**TiTaCo6 (P4/mmm): setting the volume per atom by strain along [100] under uniaxial stress**

Target: a volume per atom of 11.27 Å³ ± 0.01 Å³ for TiTaCo6 (P4/mmm), by adjusting the strain along [100] under uniaxial stress. Calculations: PBEsol, VASP. Runs are only possible at the settings -2, -1, 0, +1 and +2 %.

At 0 %, the calculation gives 11.24 Å³. The current result is too low, and stretching a crystal usually gives it more volume. The search therefore moves to +1 % and obtains 11.27 Å³. This meets the target of 11.27 Å³ within tolerance, and the search ends after two runs in total.